### Screening crystals of space group Cmmm to match a target volume per atom

In this example we had 11 crystals of space group Cmmm and wanted to find one with a volume per atom of 9.30 Å³, within 0.70 Å³. We calculated the volume per atom with PET-MAD-S 1.6 in UPET, one candidate at a time.

To guide the search, we used the mean atomic mass, which was already known for all candidates. The table below gives it.

```
candidate	mean atomic mass (u)
TiSi3O8	21.68
Li3SbTe4	81.62
Cu3Ir	95.71
CsInI4	125.89
TiW	115.85
W2MoO9	50.64
Hf3MoN4	85.93
Ga3AlN4	36.52
La2TaAlO7	54.34
RbKAl2F8	27.54
Mg2AlTlCl8	46.96
```

Our choice was guided by earlier results for crystals of space group Cmmm. In those, a higher mean atomic mass had mostly come with a larger volume per atom. The search started with TiSi3O8. The calculation gave 8.42 Å³. We were below the target. Following the rule of thumb, we tried Ga3AlN4, whose mean atomic mass of 36.52 u is higher. The result was 9.07 Å³. This was the crystal we had been looking for, so the search stopped here.